**Screening crystals of space group Cm by effective electron mass**

Which of 15 crystals of space group Cm has an effective electron mass of 0.176 mₑ, to within 0.010 mₑ? The effective electron mass is calculated for one candidate at a time, with GLLB-SC in GPAW 26.7.0. Before these calculations, all structures were relaxed using PBEsol.

The table below lists the band gap of every candidate, taken from earlier calculations.

| candidate | band gap (eV) |
|---|---|
| MgZnSe2 | 3.3 |
| Cd5HgTe5S | 1.0 |
| Al2GaIn3As3P3 | 2.0 |
| ZrWMoO8 | 5.1 |
| Mg4TeSe3 | 4.1 |
| AlGa3O6 | 5.2 |
| Zn5CdTeSeS4 | 1.9 |
| MgCd2HgSe4 | 1.5 |
| Sn2P2IBr | 0.9 |
| Cd6SeS5 | 2.2 |
| Zn2Cd2SeS3 | 2.3 |
| Ge2BiSbTe5 | 0.3 |
| Mg5HgTe2Se3S | 2.6 |
| Zn3CdTe4 | 1.8 |
| MgZn2CdSe4 | 2.4 |

Previous work on crystals of space group Cm shows that a larger band gap mostly comes with a larger effective electron mass, which gives us a sensible order in which to try the candidates.

The search begins with Mg5HgTe2Se3S, for which the result is 0.227 mₑ. Since the value is too high, we try Zn2Cd2SeS3, whose band gap is smaller at 2.3 eV. The result is 0.169 mₑ. That matches the target of 0.176 mₑ within the tolerance, and the search is complete after two runs.